# Tuning the band gap of PtSnS4 (single layer) through the biaxial strain in its plane

This search looks for the biaxial strain in its plane at which the band gap of PtSnS4 (single layer) equals 2.06 eV, with a tolerance of 0.01 eV. The calculations are done with HSE06@PBE in GPAW. All structures had been relaxed with PBE before these calculations. The accessible settings are limited to -1, 0, +1 and +2 %.

At 0 %, the starting point, the result is 2.10 eV. Since the value is too high and one run cannot indicate the direction, -1 % is tried next and gives 2.06 eV. The target was 2.06 eV. This result is within the tolerance, so no further run is needed.